For SiC (P6_3mc), the density should be 3.14 g/cm³, within 0.01 g/cm³. Which biaxial strain in the (0001) plane gives this? PET-MAD-S 1.6+D3(BJ) calculations in UPET are used to find out. The available settings are -1, 0, +1 and +2 %, and no others.

We begin at 0 % and get 3.25 g/cm³. The result is too high. Recall that stretching a crystal usually lowers its density. We therefore try +1 % and get 3.19 g/cm³. Draw a straight line through the last two results. It meets the target near +1.8 %. So the next run is at +2 %, which gives 3.14 g/cm³. The value lies within the tolerance, so we stop.